### Locating a required minimum direct gap among crystals that contain selenium

Among 10 crystals that contain selenium, a crystal with a minimum direct gap of 3.73 eV, within 0.10 eV, is sought. Candidates are calculated one after another with HSEsol, using the unnamed code. All calculations used structures that had previously been relaxed with r2SCAN.

Values of mean atomic mass, already available for each candidate, are as follows.

| candidate | structure | mean atomic mass (u) |
|---|---|---|
| Hf4TeSe2S5 | Cm | 96.65 |
| Cd2SeS | I-42d | 83.96 |
| Pb3Se2S | Immm | 135.27 |
| InAgSe2 | I-42d | 95.16 |
| Zn2SeS | I-42d | 60.45 |
| Sn4TeSe2S5 | Cm | 76.72 |
| Cd3SeS2 | P-3m1 | 80.05 |
| Mg2SeS | I-42d | 39.91 |
| Ca2MgSe3 | Cc | 56.90 |
| Mg2Zn2CdSe5 | Imm2 | 68.66 |

The choice of the next candidate is guided by earlier results for crystals that contain selenium, in which a higher mean atomic mass is mostly accompanied by a smaller minimum direct gap.

For Zn2SeS, the first candidate, the result is 2.70 eV. This is below the target, so a crystal with a lower mean atomic mass is taken next. The choice is Mg2SeS, whose mean atomic mass is 39.91 u, and it gives 3.82 eV. This satisfies the tolerance, so the crystal is the one sought. The search required two runs in total.